Matching a required ionisation energy within a set of films that contain gallium

The task: among 11 films that contain gallium, find one with an ionisation energy of 5.08 eV, give or take 0.04 eV. Each candidate is calculated separately with LAK, using VASP 6.6.1. A relaxation with PBEsol provided the crystal structures for these calculations. For each candidate, the band gap is known from earlier calculations and is shown in the table.

| candidate | crystal structure | film | band gap (eV) |
|---|---|---|---|
| AlGa2Sb2As(100) | Imm2 | 8.5 Å | 0.90 |
| GaSb(110) | zinc blende | 8.6 Å | 0.80 |
| GaIn2N3(110) | – | 11 Å, Ga at the surface | 0.69 |
| GaTlTe2(101) | I4/mcm | 10.5 Å | 0.87 |
| Ga5Sb2As2P(11-20) | R3m | 8.2 Å | 1.16 |
| Ga3In2As3P2(010) | Imm2 | 4.1 Å | 1.56 |
| GaIn4SbAs4(11-20) | R3m | 8.6 Å | 1.32 |
| Ga4InP5(11-20) | R3m | 7.8 Å | 1.77 |
| GaIn4As2P3(11-20) | R3m | 8.3 Å | 1.68 |
| AlGaCu2O4(001) | Pnnm | 4.4 Å | 1.08 |
| Ga2InSb2P(010) | Imm2 | 8.6 Å | 0.45 |

Among films that contain gallium, a larger band gap has mostly gone with a higher ionisation energy in earlier results, which tells us where to look. As a first try we take Ga4InP5(11-20). The calculated ionisation energy is 5.73 eV. Too high a result points to a smaller band gap, and AlGaCu2O4(001), at 1.08 eV, is calculated next, yielding 4.68 eV. Using a linear estimate through the last two points, we aim for a band gap of about 1.34 eV. That leads us to GaIn4SbAs4(11-20), with 1.32 eV, and the result is 5.08 eV. This crystal fits the target, and the search is done.